This workflow searches 17 films with (001) faces for one whose electron affinity equals 3.79 eV to within 0.20 eV, calculating candidates one after another with PBEsol in VASP.

As a starting point, the workflow draws on earlier calculations of the band gap, listed here for every candidate.

```
candidate       crystal structure                     film  band gap (eV)
Cs2Te(001)                   Pnma                   22.8 Å          1.761
Na3PS4(001)                     –   14 Å, S at the surface          2.394
Hf3Si2O10(001)                  –   8 Å, Si at the surface          3.355
CsCl(001)                       –  14 Å, Cs at the surface          4.725
ZnSnO3(001)                  C2/m                    7.5 Å          1.777
RbCl(001)               rock salt                   13.1 Å          4.799
Ge(001)                   diamond         10.0 Å, H-capped          1.050
PbS(001)                rock salt                   18.0 Å          0.866
NbNO(001)                  P2_1/c                    7.6 Å          1.633
NaBr(001)               rock salt                   11.9 Å          4.221
MgF2(001)                  rutile                   13.8 Å          6.080
Li9BiSb2(001)                Immm                    6.9 Å          0.402
LiScO2(001)              P4_12_12                    6.6 Å          3.412
SrZnO2(001)                  Pnma                    5.6 Å          2.269
HfO2(001)                  rutile                    9.6 Å          3.980
NbInO4(001)                  P2/c                    5.1 Å          2.584
RhSbS(001)                  P2_13                    6.0 Å          0.286
```

Among films with (001) faces, earlier results show that those with a larger band gap mostly have a smaller electron affinity. This guides the choice of the next candidate.

The search starts with CsCl(001), and the calculation gives 1.09 eV. The result falls short of the target, so the search moves to NbNO(001), whose band gap of 1.633 eV is smaller. It gives 5.25 eV. Drawing a straight line through the two most recent results places the target near a band gap of 2.718 eV. The nearest remaining crystal is NbInO4(001), at 2.584 eV, which yields 4.37 eV. From the last two points, a linear estimate suggests a band gap of roughly 3.211 eV. The candidate nearest to this is Hf3Si2O10(001), with 3.355 eV, and its result is 3.92 eV. Since the result lies within the tolerance around the target of 3.79 eV, this crystal is the one sought, and the search is complete.